## Tuning TiAl (WC type) to a set Fermi velocity through the biaxial strain in the (0001) plane

Question: at which biaxial strain in the (0001) plane does the Fermi velocity of TiAl (WC type) reach 3.303 ×10⁵ m/s, within 0.010 ×10⁵ m/s? Calculations with PBE in Elk answer it. The crystal structures come from an earlier relaxation with PBEsol. Runs are available only at -3, -2, -1 and 0 %.

The search starts at -2 %. The result is 3.183 ×10⁵ m/s.

The value is below the target. With one run the direction is not known, so the second run is at 0 %. Result: 3.007 ×10⁵ m/s.

A straight line through the two latest runs meets the target at about -3.4 %. At -3 %, the nearest setting, the run gives 3.302 ×10⁵ m/s.

This meets the target of 3.303 ×10⁵ m/s. No further runs.